## Finding the biaxial strain in the (100) plane that gives CdSnO3 (C2/m) a set minimum direct gap

At which biaxial strain in the (100) plane does CdSnO3 (C2/m) reach a minimum direct gap of 0.83 eV, within 0.01 eV? PBEsol calculations in VASP answer this. The calculations can be run at 0, +0.8, +1.6 and +2.4 % and at no other setting.

The first run, at 0 %, gives 0.75 eV. With the extreme setting the value is too low, which leaves settings on one side only. +1.6 % comes next and gives 0.83 eV. This lies within the tolerance. Done after two runs.